Which of these 14 crystals of space group Amm2 that contain sulfur reaches a mean nearest-neighbour distance of 2.397 Å (within 0.040 Å)? We check one candidate after another with MACE-MPA-0 calculations in MACE 0.3.16. For each candidate the mean atomic mass is already available:

```
candidate	mean atomic mass (u)
Mg2Pb4TeSe4S	112.7
MgCdS2O8	27.4
Zn2Cd2SeS3	66.3
Li5PS4Cl2	22.1
Zn3CdSeS3	60.5
Ga4TeSeS2	68.7
Ga4Tl4Te6SeS	123.3
Cs2Y2Hg2SeS5	90.3
La4Se3S2O2	80.8
Ga2In6Te7S	109.6
Cd2SeSO8	38.7
MgZnCd2S4	55.3
ZrTiSeS3	52.4
Y3BiSeSO4	65.1
```

To choose among the candidates, we lean on earlier results for crystals of space group Amm2 that contain sulfur. In those, a higher mean atomic mass mostly came with a larger mean nearest-neighbour distance.

The first candidate is La4Se3S2O2, and its mean nearest-neighbour distance comes out as 2.603 Å. To bring the value down, we choose a crystal with a lower mean atomic mass, namely Zn2Cd2SeS3 (66.3 u). The result is 2.443 Å. A linear estimate based on the last two results lands at a mean atomic mass of about 62.1 u. The nearest remaining candidate, Zn3CdSeS3 (60.5 u), gives 2.417 Å. This crystal meets the target of 2.397 Å within the tolerance, and the search ends.